Tuning the electron affinity of AsP (single layer) by biaxial strain in its plane

For AsP (single layer), the biaxial strain in its plane is sought at which the electron affinity equals 3.545 eV to within 0.009 eV. The runs are done with HSE06@PBE in GPAW. Before these calculations, all structures had been relaxed with PBEsol. The available settings are limited to -1.5, -0.75, 0, +0.75 and +1.5 %.

A first calculation at 0 % yields 3.640 eV. The value is above the target. To find the direction, a second run is made at +1.5 %, giving 3.547 eV. This is within the tolerance. The search ends after two runs.